I tried to determine the strain along [0001] under uniaxial stress at which Ga2In2AsN3 (P3m1) reaches a volume per atom of 16.00 Å³, allowing a deviation of 0.01 Å³. All runs were done with PBEsol in VASP 6.6.1. Only -1.6, -0.8, 0, +0.8 and +1.6 % could be used as settings in my runs.

At +0.8 %, where I began, the value came out as 16.05 Å³. Because stretching a crystal usually gives it more volume, and my value was too high, I tried -0.8 % next and obtained 15.94 Å³. Using the last two runs for a linear estimate, I expected the target at roughly +0.07 %. At 0 %, the closest setting I had, the result was 15.99 Å³. Because this result is within the tolerance of the target, I did not need any further runs.